## Screening crystals of three elements by bulk modulus

Which of 16 crystals of three elements has a bulk modulus of 143.8 GPa, within 5.0 GPa? The bulk modulus is calculated one candidate at a time with SevenNet-0 in SevenNet 0.13.0.

For each candidate, the volume per atom from earlier calculations is shown in the table.

| candidate | volume per atom (Å³) |
|---|---|
| NaAlTe2 (P3m1) | 35.492 |
| Si3GeC2 (C2) | 13.312 |
| AlGa2F9 (P-3m1) | 13.311 |
| VFeC (P3m1) | 10.344 |
| MnFe7Pt8 (Cmmm) | 14.027 |
| AlInO3 (R3c) | 10.559 |
| YMn2O4 (C2/c) | 13.446 |
| NbSnO4 (Cmmm) | 12.470 |
| FePI (Pmn2_1) | 18.219 |
| Al2CoPt (P4/mmm) | 13.122 |
| TaVC2 (P4/mmm) | 10.237 |
| NbSi6C7 (R3m) | 10.982 |
| AlNi4As3 (P-3m1) | 14.284 |
| MgPdO2 (Pmna) | 12.530 |
| Mn3CdGe2 (P6/mmm) | 16.543 |
| Al4As3P (P3m1) | 22.851 |

The choice is guided by earlier results for crystals of three elements. In these, the bulk modulus is mostly lower where the volume per atom is larger. A first calculation on NbSi6C7 gives 204.7 GPa. The result exceeds the target. We move to FePI, with a larger volume per atom of 18.219 Å³, and get 87.3 GPa. From a straight line through the last two points, the target lies near a volume per atom of 14.736 Å³. We take AlNi4As3, at 14.284 Å³, and get 133.2 GPa. Linear estimate: a volume per atom of about 13.375 Å³. Nearest candidate left: Si3GeC2, with 13.312 Å³. Result: 144.3 GPa. This crystal matches the target. No further candidates are needed.